### Finding the strain along [010] under uniaxial stress that gives TaW2O8 (Amm2) a target density

Goal of this workflow: a density of 8.73 g/cm³ (within 0.01 g/cm³) for TaW2O8 (Amm2), reached by adjusting the strain along [010] under uniaxial stress. Each run is a PBEsol calculation in VASP. The set of settings that can be run is fixed to -0.8, 0, +0.8 and +1.6 %.

We start at 0 % and get 8.79 g/cm³.

The result so far is too high. Since stretching a crystal usually lowers its density, the next run moves to +1.6 %, which gives 8.70 g/cm³.

From the last two runs, a linear estimate lands at about +1.07 %. The closest setting we have is +0.8 %. There the value is 8.75 g/cm³.

Neither +0.8 % nor +1.6 % gives a result within the tolerance, although the target 8.73 g/cm³ lies between them and no setting sits in between. We report +0.8 % as the closest, with 8.75 g/cm³. Drawing a straight line between the two results suggests the target would be reached near +1.12 %.